This memo reports a search among 10 crystals of three elements for one with a formation energy of -2.9218 eV/atom, to within 0.1000 eV/atom. Candidates are calculated one after another with PBEsol using VASP 6.6.1. Below are the candidates with their mean nearest-neighbour distance, obtained in earlier calculations.

```
candidate,structure,mean nearest-neighbour distance (Å)
Mg3HgF8,C2/m,2.009
Hf3GeO8,P2/m,1.995
Al3CoRh2,P-3m1,2.507
AgSn2As2,R-3m,2.744
Mg3Ti2O7,Cmc2_1,1.934
TiMoC,P31m,2.094
Sc4HgPb,P-6m2,2.941
AlIn2As3,Cm,2.543
AlGa5As6,P3m1,2.451
Ta2VN3,Amm2,2.153
```

For crystals of three elements, earlier results link a larger mean nearest-neighbour distance to a higher formation energy in most cases. The choice of candidates follows that trend.

Run 1: AlGa5As6, with -0.3243 eV/atom.

Too high. Moving to a smaller mean nearest-neighbour distance, the next candidate is Mg3Ti2O7 (1.934 Å), which gives -2.9715 eV/atom.

Since this crystal fits, the search stops after two runs.